The aim is to determine the biaxial strain in the (001) plane for which TiPtSi2 (Pmn2_1) attains a volume per atom of 15.56 Å³, within a tolerance of 0.04 Å³. The calculations are carried out in UPET with PET-MAD-S 1.6. Calculations are available only at the following settings: 0, +1, +2 and +3 %.

The initial setting is +3 %, and the corresponding result is 16.00 Å³. So far the result is too high. It is known that stretching a crystal usually gives it more volume. The search therefore moves to +1 %, which yields 15.63 Å³. Although the last step brought the value closer to the target, it was insufficient, and a run at 0 %, further along, follows. It yields 15.45 Å³. Between the neighbouring settings 0 % and +1 % the result passes the target of 15.56 Å³, but neither setting comes within the tolerance. The setting +1 % gives the closest value, 15.63 Å³. Interpolating linearly, the target would be reached at roughly +0.6 %.

The runs described above are listed below in the order in which they were carried out.

| strain (%) | volume per atom (Å³) |
|---|---|
| 3 | 16.00 |
| 1 | 15.63 |
| 0 | 15.45 |